The aim is to find the uniaxial strain along z that brings the band gap of MgTe (wurtzite) to 2.43 eV, with a tolerance of 0.01 eV. Runs were done with LDA in the unnamed plane-wave code. The available settings are limited to 0, +0.6, +1.2, +1.8, +2.4 and +3 %.

Starting at +1.2 %, the result is 2.35 eV.

Because the value lies below the target and the direction is unknown after one run, a run at +3 % followed. It gives 2.21 eV.

The linear estimate based on the last two points is about +0.17 %. Since 0 % is the nearest setting that can be used, it was run next and yields 2.43 eV.

With this, the tolerance is satisfied and the search was stopped.

For reference, the complete set of runs is given below, in the order in which they were performed.

```
strain (%)  band gap (eV)
1.2                  2.35
3                    2.21
0                    2.43
```